The goal is a minimum direct gap of 1.566 eV for Pt2Sn2SeS7 (Cm), within 0.004 eV. We vary the strain along [100] under uniaxial stress and calculate with r2SCAN+D3(BJ) in VASP. Calculations are available only at -3, -1.5, 0, +1.5 and +3 %.

The first run, at -1.5 %, gives 1.578 eV.

The value lies above the target. A second run, at +1.5 %, gives 1.643 eV and shows the direction.

The result moved away from the target. A run on the other side, at -3 %, yields 1.568 eV.

It matches the target of 1.566 eV within the tolerance. No further runs are needed.